Which of 11 crystals of space group Pm-3 has a Sommerfeld coefficient of 1.3 mJ/(K²·mol of atoms), within 0.1 mJ/(K²·mol of atoms)? I calculate the Sommerfeld coefficient candidate by candidate with PBEsol+DMFT in w2dynamics 1.1.5 on the bands of Quantum ESPRESSO 7.5. The geometries had been relaxed with r2SCAN before I ran these calculations. The calculations assume a paramagnet at 600 K.

Before starting, I collect the known quasiparticle mass enhancement of each candidate from earlier calculations in a table.

| candidate | mass enhancement |
|---|---|
| V6AlSn | 1.43 |
| Nb6InSn | 1.14 |
| V6SiSn | 1.34 |
| Ti6InSn | 1.35 |
| V6CoRh | 1.31 |
| Nb6AlGa | 1.14 |
| Nb6AlSn | 1.13 |
| Nb6CoRh | 1.25 |
| RhIrMo6 | 1.14 |
| Nb6AlSb | 1.13 |
| AlPtMo6 | 1.10 |

In earlier results for crystals of space group Pm-3, the ones with a larger quasiparticle mass enhancement have mostly shown a larger Sommerfeld coefficient. This guides which candidate I try next. Run 1: Nb6AlGa, with a Sommerfeld coefficient of 4.3 mJ/(K²·mol of atoms). The value is above the target. I move to AlPtMo6, whose quasiparticle mass enhancement is smaller (1.10), and obtain 1.3 mJ/(K²·mol of atoms). The target of 1.3 mJ/(K²·mol of atoms) is met by AlPtMo6, with 1.3 mJ/(K²·mol of atoms). This concludes the search after two runs.